## Finding the thickness of a hydrogen-capped film with (110) faces that gives SiC (zinc blende) the wanted ionisation energy

This search concerns SiC (zinc blende). We want the thickness of a hydrogen-capped film with (110) faces at which its ionisation energy is 5.32 eV, within 0.01 eV. All runs use LDA in GPAW. The structures used here come from an earlier relaxation with PBE, which is another method. Pick the setting from this list: 4.7, 6.2, 7.8 and 9.3 Å. Other values cannot be run.

The search starts at 9.3 Å, with a result of 5.24 eV.
Our first run took an end setting. The value came out too low. So we can only move in one direction. We try 7.8 Å and get 5.26 eV.
Right direction, too small a step. We continue to 4.7 Å. The result is 5.40 eV.
The results at 4.7 Å and 7.8 Å bracket the target. Next we run at 6.2 Å, between the two. It gives 5.32 eV.
That meets the target of 5.32 eV. No more runs are needed.